Using PBEsol in VASP 6.6.1, we calculate the maximum zone-centre phonon frequency without LO shift of 10 crystals of three elements one at a time until one reaches 104.10 cm⁻¹, within 10.00 cm⁻¹.

The table lists the bulk modulus of every candidate, taken from earlier calculations.

| candidate | structure | bulk modulus (GPa) |
|---|---|---|
| In2HgS4 | I-4 | 30.04 |
| ZrNiGe | half-Heusler | 152.15 |
| Rb4Br3Cl | Im-3m | 17.80 |
| InCuSe2 | I-42d | 62.96 |
| SrCa2N2 | P-3m1 | 69.20 |
| GeSiC2 | P-4m2 | 203.67 |
| SrBi2O6 | P-31m | 79.78 |
| MgNiBi | half-Heusler | 75.71 |
| Fe2TeSe | P-6m2 | 87.89 |
| Zr2GaC | P6_3/mmc | 137.55 |

Earlier results for crystals of three elements show that those with a higher bulk modulus mostly have a higher maximum zone-centre phonon frequency without LO shift. We use this to guide the choice.

For SrBi2O6, our first candidate, the maximum zone-centre phonon frequency without LO shift is 558.56 cm⁻¹. Too high. A lower bulk modulus should help, so we try Rb4Br3Cl (17.80 GPa) and get 99.42 cm⁻¹. This is the crystal we are looking for, so the search stops here.